The strain along [111] under uniaxial stress required for CuBr (zinc blende) to have a volume per atom of 22.87 Å³, within a tolerance of 0.01 Å³, is found through a series of PBE+D3(BJ) calculations in SIESTA 5.4.2. Calculations are available only at the settings -1, 0, +1 and +2 %.

A first calculation at +1 % yields 22.83 Å³. The value obtained so far is too low. Since stretching a crystal usually gives it more volume, the next run uses +2 %, which gives 22.88 Å³. This is within the tolerance, and the search ends after two runs.